For TiRh (P4/mmm), we look for the biaxial strain in the (110) plane that gives a mean nearest-neighbour distance of 2.672 Å within 0.004 Å. Each run is a calculation with PBE in VASP. Calculations can be carried out only at the following settings: -3, -2, -1 and 0 %.

Starting at 0 %, the value comes out as 2.701 Å. The value obtained so far is too high. Since stretching a crystal usually moves its atoms apart, the next run uses -1 %, which gives 2.674 Å. The result falls within the tolerance, and the search stops after two runs.